At which pressure does Te (Pm-3m) have a density of 7.04 g/cm³? A deviation of up to 0.02 g/cm³ is accepted. The search uses PBEsol calculations run in GPAW. Runs are possible only at the following settings: 0, 1, 2 and 4 GPa.

A first run at 0 GPa gives 6.82 g/cm³.

The current value is too low. It is known that pressure raises the density. The next setting is chosen on that basis. The run uses 1 GPa. It gives 6.93 g/cm³.

A straight line through the last two runs reaches the target at about 2.0 GPa. The nearest available setting is 2 GPa. It gives 7.03 g/cm³.

At 2 GPa the value is 7.03 g/cm³. This is close enough to 7.04 g/cm³. In total, three runs were made.